This entry records a search for the biaxial strain in the (0001) plane at which AlFeBi2O6 (R3) attains a density of 7.91 g/cm³ to within 0.02 g/cm³, using MACE-MPA-0 in MACE 0.3.16. Calculations for this entry are available only at 0, +1, +2 and +3 %.

At +3 %, the starting point, the calculation yields 7.65 g/cm³.

Given that stretching a crystal usually lowers its density, a result that is too low calls for a move toward +1 %. The run there gives 7.90 g/cm³. The result lies within the allowed deviation from the target, so the search ends after two runs.